Our aim is a density of 8.32 g/cm³ for Pb2TeSe (P4mm), within 0.01 g/cm³, by choosing the strain along [001] under uniaxial stress. We find the right setting through PBEsol calculations done with GPAW 26.7.0. Calculations can be run only at the settings -1, -0.5, 0, +0.5 and +1 %.

We begin at 0 %, which gives 8.29 g/cm³. We know that stretching a crystal usually lowers its density. With the current value too low, this points to -1 % as the next setting, and the run there gives 8.36 g/cm³. A linear estimate from the last two runs points to about -0.43 %. The nearest setting we can use is -0.5 %, and it gives 8.32 g/cm³. With this, the target of 8.32 g/cm³ is met within the tolerance, and we stop.